Finding the thickness of a film with (11-20) faces at which CoAg (R-3m) reaches a target surface energy

At which thickness of a film with (11-20) faces does the surface energy of CoAg (R-3m) come to 1.090 J/m², within 0.007 J/m²? This is determined with PBE in GPAW. Computations were restricted to 4.1, 5.4, 6.8 and 8.1 Å.

Starting at 8.1 Å, the result is 1.063 J/m².

The value from the first run, made at an extreme setting, is below the target. The search therefore moves to the settings on one side, starting with 5.4 Å, which gives 1.132 J/m².

The target lies between the results at 5.4 Å and 8.1 Å, so the next run is at 6.8 Å, between them. It gives 1.085 J/m².

The result matches the target of 1.090 J/m² within tolerance, and no further runs are needed.